### Search among crystals that contain lithium for a given density

I want to find which of the 11 crystals that contain lithium reaches a density of 2.9 g/cm³, within 0.3 g/cm³. To answer this I calculate one candidate at a time with PET-MAD-S 1.6 in UPET.

For each candidate I already have the mean atomic mass:

| candidate | structure | mean atomic mass (u) |
|---|---|---|
| Li5CdAg6Sn4 | Fmm2 | 79.3 |
| Cs2LiInI6 | P4/mmm | 114.9 |
| LiCuPd2 | Heusler | 70.8 |
| Na2Li3F5 | I4/mmm | 16.2 |
| Li2BrCl | P-3m1 | 32.3 |
| LiAgCl2 | Pmmn | 46.4 |
| Li2Mg | Cmcm | 12.7 |
| LiAg5Pb2 | Pm | 120.1 |
| Rb2Li2AsBr | R3m | 56.6 |
| LiAu | P2/m | 102.0 |
| Li2BC2 | I4/mmm | 9.7 |

Among crystals that contain lithium, a higher mean atomic mass has mostly gone with a higher density in earlier results, so I chose the next candidate on that basis.

I began with Cs2LiInI6. Its density comes out as 4.5 g/cm³.

That is too high, so the next candidate should have a lower mean atomic mass. I chose LiAu, whose mean atomic mass is 102.0 u. It gives 10.8 g/cm³.

Contrary to the rule, LiAu ends up further from the target. Mean atomic mass does not decide everything, and the search goes on. Since the result is above the target, I picked a crystal with a lower mean atomic mass: Li2BC2, at 9.7 u. It gives 1.6 g/cm³.

The straight line through the last two results meets the target near a mean atomic mass of 22.7 u, so I ran Na2Li3F5, whose mean atomic mass of 16.2 u is the closest left. It gives 2.7 g/cm³.

The result meets the target value 2.9 g/cm³, so this is the crystal I was looking for.